**Tuning the volume per atom of In2Au (antifluorite) by strain along [001] under uniaxial stress**

Using PBE+D3(BJ) in CP2K, I searched for the strain along [001] under uniaxial stress at which In2Au (antifluorite) has a volume per atom of 23.844 Å³, within 0.005 Å³. The answer has to come from runs at -1, -0.5, 0, +0.5 and +1 %, as I cannot run at any other setting.

A first calculation at +1 % gives 23.882 Å³.

The current value is too high. From physics, stretching a crystal usually gives it more volume. The next setting is therefore +0.5 %, and there the value is 23.858 Å³.

A straight line through the last two runs reaches the target at about +0.21 %. The nearest setting available is 0 %, which gives 23.833 Å³.

Between the adjacent settings 0 % and +0.5 %, the results bracket 23.844 Å³, but both miss it by more than the tolerance. The closest is 0 %, which gives 23.833 Å³. Interpolating linearly, I would expect 23.844 Å³ at about +0.22 %.